The ionisation energy is to be calculated, candidate by candidate, for 13 films that contain nitrogen until one matches 4.04 eV within 0.09 eV. All runs use rev-vdW-DF2 in CP2K 2026.2. These calculations start from structures relaxed with PBEsol.

Below, each candidate is given with its band gap from prior calculations.

| candidate | crystal structure | film | band gap (eV) |
|---|---|---|---|
| ScAlN2(001) | I4_1/amd | 6.3 Å | 1.449 |
| Sc3In2N5(100) | C2/m | 14.0 Å | 0.165 |
| MgSiN2(110) | I-42d | 4.9 Å | 1.919 |
| CaScTlN2(11-20) | R3m | 5.1 Å | 1.065 |
| Ga3AlN4(11-20) | P3m1 | 7.9 Å | 1.863 |
| ScInN2(010) | Cm | 8.9 Å | 1.221 |
| InAlN2(110) | I-42d | 10.0 Å | 1.012 |
| MgSnN2(11-20) | P3m1 | 3.4 Å | 1.288 |
| CsCSN(100) | Pnma | 11.9 Å | 3.833 |
| Si3N4(0001) | P6_3/m | 5.8 Å | 2.289 |
| TaNO(001) | C2/m | 6.4 Å | 1.955 |
| Sc4InN5(001) | I4/m | 6.8 Å | 1.213 |
| Sc2InN3(10-10) | P-3m1 | 8.4 Å | 0.154 |

The choice of the next candidate follows a trend seen in earlier results for films that contain nitrogen: a larger band gap mostly accompanies a higher ionisation energy.

1. First, ScInN2(010) is calculated, yielding 4.72 eV.
2. This is too high, so a crystal with a smaller band gap follows: Sc3In2N5(100), with 0.165 eV. It gives 4.09 eV.

The search concludes with this crystal, which matches the target.